Task: find the pressure at which the mean nearest-neighbour distance of AlNiCu (Imma) reaches 2.453 Å, within 0.001 Å. Calculations with PBEsol in VASP 6.6.1. Runs are available only at 0, 1.5, 3, 4.5 and 6 GPa.

Run 1, at 4.5 GPa: 2.440 Å. Value so far is too low. Since pressure usually brings the atoms closer together, the next setting is 1.5 GPa, which gives 2.453 Å. That meets the tolerance. No further runs needed.